I search for the biaxial strain in the (10-10) plane that gives Ga5SbAs4 (R3m) a mean nearest-neighbour distance of 2.459 Å (tolerance 0.002 Å), calculating with PBE in VASP. My calculations are restricted to -3, -2, -1 and 0 %, so the answer has to come from those runs.

The first setting I try is 0 %. Result: 2.504 Å. Stretching a crystal usually moves its atoms apart. With the current value too high, that points me to -2 %, and the run there gives 2.473 Å.

Drawing a straight line through the last two results, I expect the target near -2.9 %. I run the closest setting, -3 %, and get 2.458 Å. That is inside the tolerance, and I need no further runs.

For reference, here are all the runs, in the order I ran them.

| strain (%) | mean nearest-neighbour distance (Å) |
|---|---|
| 0 | 2.504 |
| -2 | 2.473 |
| -3 | 2.458 |